Exercise: search 9 crystals of four elements for a shear modulus of 45.02 GPa. The tolerance is 3.00 GPa. We calculate one candidate at a time with MACE-MPA-0+D3(BJ) in MACE 0.3.16. Before starting, we collect the volume per atom of each candidate. These results come from earlier calculations and appear in the table below.

```
candidate,structure,volume per atom (Å³)
GaIn3Cd2O8,R-3m,13.522
Zn2GePb2O8,C2/m,13.398
Ga8Te3Se3S2,P3m1,25.891
Y2AlInN4,R3m,12.498
SrSc2TiO6,Imm2,12.468
Zr5HfSi2O16,I-4m2,10.798
InBi4SbTe9,Cm,32.895
Y2ScAlO6,P-6m2,12.737
Ba5CaSb2N2,I4/mmm,30.764
```

For crystals of four elements, earlier results link the volume per atom to the shear modulus. A larger volume per atom mostly comes with a lower shear modulus. The search follows this trend.

We start with Y2AlInN4. The calculation gives 90.05 GPa. We are above the target. We therefore move to a larger volume per atom. The candidate Ga8Te3Se3S2 has 25.891 Å³ and gives 18.93 GPa. This is too low. So we choose a crystal with a smaller volume per atom: GaIn3Cd2O8, with 13.522 Å³. It gives 44.81 GPa. The value matches the target within the tolerance. This crystal is the one sought, found after three runs.